## Screening crystals of four elements for a wanted transverse speed of sound

We look among 13 crystals of four elements for a transverse speed of sound of 2.01 km/s within 0.09 km/s, calculating one candidate after another with SevenNet-l3i5+D3(BJ) in SevenNet 0.13.0. From earlier calculations, the candidates have the following volumes per atom.

```
candidate    structure  volume per atom (Å³)
TiSnPb2O6         P4mm                13.396
ScAl2InO6           R3                10.080
Al4GaAsP4          I-4                20.653
MgSc2PbO6         Imm2                12.251
Sr2ZrTiO6         Amm2                13.528
GaCu2BSe4          I-4                19.075
Ba2ZrPbO6       P4/mmm                15.625
Si2GeSnO8         Cmm2                 9.318
Rb2TaNbO6         I4mm                16.672
ZnCd3Te2Se2       P3m1                30.073
ScZnTlO4           R3m                13.445
AlInCdO4           R3m                12.487
HfTiPb2O6         P4mm                13.528
```

Among crystals of four elements, a larger volume per atom has mostly gone with a lower transverse speed of sound in earlier results, and the choice follows this.

1. The first candidate is Rb2TaNbO6, with a transverse speed of sound of 2.37 km/s.
2. Too high, hence GaCu2BSe4, with volume per atom 19.075 Å³, which is larger. It gives 2.07 km/s.

The result meets 2.01 km/s within the tolerance, and this crystal is the one looked for.